Task: among 13 films that contain indium, find one with an ionisation energy of 5.340 eV, within 0.050 eV. Method: HSE06. Program: VASP. One candidate per run. The crystal structures were relaxed beforehand with r2SCAN, a different method.

For each candidate, earlier calculations provide the band gap. These values are listed below.

| candidate | crystal structure | film | band gap (eV) |
|---|---|---|---|
| InCdSbS(11-20) | R3m | 8.8 Å | 1.828 |
| AlIn2SbP2(010) | Imm2 | 4.3 Å | 1.644 |
| In5AsP3N(010) | Imm2 | 4.1 Å | 1.240 |
| In3P2N(11-20) | P3m1 | 7.9 Å | 1.456 |
| GaInTeS2(010) | Imm2 | 15.0 Å | 2.704 |
| Al4InSb4P(100) | I-4 | 19.2 Å | 1.094 |
| CuInS2(110) | I-42d | 3.9 Å | 2.461 |
| Al2GaInSb4(010) | Cm | 6.6 Å | 0.636 |
| GaInP2(11-20) | P3m1 | 4.0 Å | 2.640 |
| Al3GaIn2As3P3(010) | Cm | 12.1 Å | 1.856 |
| ScInN2(110) | P4/mmm | 4.6 Å | 0.682 |
| InCd2CuS4(100) | I-42m | 11.3 Å | 1.895 |
| In5Sb3As2(11-20) | R3m | 9.0 Å | 1.325 |

Guide for the search: in earlier results for films that contain indium, the ionisation energy is mostly higher where the band gap is larger.

The search starts with InCd2CuS4(100). Result: 5.645 eV. The result is too high. Next is a crystal with a smaller band gap: In3P2N(11-20), with 1.456 eV. It gives 5.717 eV. In3P2N(11-20) moved the value away from the target, against the rule of thumb. The band gap alone does not decide the result. The search continues. Since the value is too high, the next candidate has a smaller band gap. That is Al4InSb4P(100), with 1.094 eV. Its result is 5.327 eV. This is the crystal we were looking for. No further candidate is needed.